**Share of Te replaced by Se as a control on the density of CdTe (zinc blende)**

Using SevenNet-l3i5 in SevenNet, we look for the share of Te replaced by Se that brings the density of CdTe (zinc blende) to 5.477 g/cm³, within 0.009 g/cm³. We treat the settings as a discrete list: 0, 25, 50, 75 and 100 %. A run at any value outside this list is not possible.

At 50 %, our first run yields 5.418 g/cm³. We fall short of the target, but one point does not tell us which way to move. A second run at 100 % gives 5.308 g/cm³. A straight line through the last two runs reaches the target at about 23 %. The nearest available setting is 25 %, which gives 5.438 g/cm³. A linear estimate from the last two runs points to about 2 %. We run at 0 %, the closest setting we have, and get 5.480 g/cm³. We are now within the tolerance, so no further run is needed. The search takes four runs in total.

The table below lists every run described above, in the order in which we made them.

| share replaced (%) | density (g/cm³) |
|---|---|
| 50 | 5.418 |
| 100 | 5.308 |
| 25 | 5.438 |
| 0 | 5.480 |